### Biaxial strain in the (001) plane and the effective electron mass of ZrSi2Ge3N8 (C2): locating a target value

The task is to find the biaxial strain in the (001) plane at which ZrSi2Ge3N8 (C2) has an effective electron mass of 0.372 mₑ. A deviation of 0.004 mₑ is allowed. Each run is a calculation with PBEsol, done in GPAW 26.7.0. A calculation is possible at -3, -1.5, 0, +1.5 and +3 %, but at no other setting.

Start with +1.5 %. The calculation returns 0.327 mₑ.

The value falls short of the target. A second point is needed to see the trend. At -1.5 % we get 0.371 mₑ. This meets the target of 0.372 mₑ within the tolerance. The search took two runs.